One at a time, 9 crystals that contain aluminium are calculated with optPBE-vdW in VASP 6.6.1 until one has a minimum direct gap of 2.127 eV, within 0.050 eV.

Earlier calculations supply the following values of formation energy:

```json
[
  {"candidate": "NbAlO4 (P2_12_12)", "formation energy (eV/atom)": -3.0211},
  {"candidate": "Al5InAs6 (C222)", "formation energy (eV/atom)": -0.4961},
  {"candidate": "Al5InP6 (C222)", "formation energy (eV/atom)": -0.6413},
  {"candidate": "ZnAlPSe (R3m)", "formation energy (eV/atom)": -0.7128},
  {"candidate": "Al5InSb6 (C222)", "formation energy (eV/atom)": -0.2058},
  {"candidate": "Zn2AlAuTe4 (I-42m)", "formation energy (eV/atom)": -0.3816},
  {"candidate": "NaAlTe2 (I-42d)", "formation energy (eV/atom)": -0.7334},
  {"candidate": "Zn2AlAgTe4 (I-42m)", "formation energy (eV/atom)": -0.4164},
  {"candidate": "Al3SbAsP (Cm)", "formation energy (eV/atom)": -0.4731}
]
```

Earlier results for crystals that contain aluminium show that those with a higher formation energy mostly have lower values of minimum direct gap. This guides the choice.

The search starts with Zn2AlAuTe4: 0.512 eV.

The value is too low, so NbAlO4 is tried next for its lower formation energy of -3.0211 eV/atom. It gives 2.551 eV.

The value is too high, so NaAlTe2 is tried next for its higher formation energy of -0.7334 eV/atom. It gives 2.145 eV.

After three runs, NaAlTe2 reaches the target with 2.145 eV.